# A wanted volume per atom among crystals of space group C2 that contain silicon

The search covers 11 crystals of space group C2 that contain silicon. Goal: a volume per atom of 15.918 Å³, within 0.300 Å³. Each candidate is run separately with PET-OMAD-S in UPET. Already at hand is the mean atomic mass of every candidate:

| candidate | mean atomic mass (u) |
|---|---|
| Ti2WSi5Ge | 54.7 |
| Si3GeSnC3 | 39.0 |
| ZnHgSiSe2S2 | 73.7 |
| ZrHf2Si2SnO12 | 45.3 |
| ZnCu4HgSi2Se8 | 75.5 |
| Si3Ge3N8 | 29.6 |
| Zn2Cu4SiGeS8 | 46.4 |
| HfSi3O8 | 32.6 |
| Si4Ge | 37.0 |
| Si5Ge6Sn | 57.9 |
| HfSi2O6 | 36.7 |

In earlier results on crystals of space group C2 that contain silicon, mean atomic masses and volumes per atom mostly rise together: a higher mean atomic mass, a larger volume per atom. That guides the choice.

To begin, Si4Ge was calculated. It gives 20.484 Å³.

The last result is above the target, so the search moves to a lower mean atomic mass. Si3Ge3N8, with 29.6 u, gives 10.431 Å³.

A straight line through the last two results puts the target at a mean atomic mass of about 33.6 u. Closest among those left is HfSi3O8 (32.6 u), which gives 18.019 Å³.

In total, three runs were made. Following the rule that guided the search, the results point to a mean atomic mass between 29.6 u and 32.6 u. No untried candidate has a mean atomic mass there. The closest one was HfSi3O8, at 18.019 Å³. This ends the search without a match.